**Finding the pressure that gives S (C2/m) a target lattice parameter a**

Which pressure brings the lattice parameter a of S (C2/m) to 10.22 Å, within 0.03 Å? The answer is sought with r2SCAN+D3(BJ) in GPAW. Calculations are available only at the following settings: 0, 2, 4 and 8 GPa.

The search begins at 0 GPa, with a result of 10.50 Å. The value so far is too high. Since pressure usually shortens the lattice parameters, the next run moves to 4 GPa, which gives 10.06 Å. The last two runs, joined by a straight line, point to about 2.5 GPa. The run at 2 GPa, the nearest setting, gives 10.21 Å. Here the result meets the tolerance, and the search ends.